For TaMoSeS3 (P3m1), the biaxial strain in the (0001) plane is varied until the density is within 0.020 g/cm³ of 6.194 g/cm³. The runs use rev-vdW-DF2 in CP2K. Results can be obtained for 0, +1, +2 and +3 %, and for no setting in between or beyond.

The search begins at 0 %, which gives 6.434 g/cm³. The value so far is too high. Since stretching a crystal usually lowers its density, the next setting is +1 %, which gives 6.331 g/cm³. A straight line through the last two runs reaches the target at about +2.3 %. The nearest available setting is +2 %, which gives 6.231 g/cm³. Since the last step fell short of the target, the next setting is +3 %. The result is 6.133 g/cm³. None of the available settings reaches 6.194 g/cm³ within the tolerance. The target lies between the results of the adjacent settings +2 % and +3 %, and +2 % is the closer of the two at 6.231 g/cm³. Linear interpolation gives an estimate of about +2.4 %.